## Target ionisation energy: a search through films that contain sodium

The question was which of 11 films that contain sodium came to an ionisation energy of 7.1 eV, within 0.2 eV. Candidates were calculated one after the other with HSE06@PBE in GPAW 26.7.0. The calculations started from structures already relaxed with LDA. For each candidate the band gap had been calculated before. The table gives these values.

```
candidate,crystal structure,film,band gap (eV)
Na2BrCl(11-20),R-3m,8.0 Å,5.23
Na2SO4(010),Fddd,11.9 Å,6.37
Na2S(110),antifluorite,15.8 Å,3.34
NaYAsBr(11-20),R3m,12.4 Å,2.35
KNa2TlH4(110),–,"10 Å, Tl at the surface",2.19
KNaH2(110),–,"10 Å, K at the surface",3.80
Na4Br2O(001),I4/mmm,14.5 Å,3.77
NaF(001),rock salt,9.0 Å,7.83
NaCNO(11-20),R3m,6.9 Å,5.93
RbKNa2H4(110),–,"10 Å, Rb at the surface",3.23
KNa2AgH4(110),–,"10 Å, Ag at the surface",2.19
```

The next candidate was chosen using earlier results for films that contain sodium, in which a larger band gap mostly came with a higher ionisation energy.

1. First candidate: KNa2TlH4(110). Its ionisation energy came out as 3.8 eV.
2. Since the value was too low, the next candidate needed a larger band gap. NaCNO(11-20), at 5.93 eV, was run and gave 7.2 eV.

Its result lay within the tolerance, so this was the crystal looked for. The search ended after two runs.